The task is to find, among 11 crystals that contain cadmium, one whose minimum direct gap is 1.275 eV, within 0.090 eV. I calculate candidates one by one with rSCAN in VASP 6.6.1.

Earlier calculations give the formation energy for each candidate, listed below.

| candidate | structure | formation energy (eV/atom) |
|---|---|---|
| Cd2HgF6 | P-3m1 | -2.2197 |
| Na2Cd3Te4 | P-43m | -0.6903 |
| Ba4CdO5 | I4/m | -2.4320 |
| CdS2 | Pa-3 | -0.4877 |
| MgCd2Te2S | I-4m2 | -0.7706 |
| RbCdBr3 | P6_3mc | -1.5189 |
| Cd5Se4S | R3m | -0.7491 |
| Cd3SeS2 | P3m1 | -0.7687 |
| CdSiO3 | R-3c | -2.1364 |
| MgCd4Se5 | I-4m2 | -0.8891 |
| RbCdBr3 | cubic perovskite | -1.5002 |

I let earlier results for crystals that contain cadmium guide the choice. In those, the minimum direct gap is mostly smaller where the formation energy is higher. I start with RbCdBr3 (cubic perovskite), which gives 1.868 eV. Since the result lies above the target, I pick MgCd4Se5, whose formation energy is higher at -0.8891 eV/atom. It gives 1.330 eV. This lies within the tolerance, so the search ends with this crystal after two runs.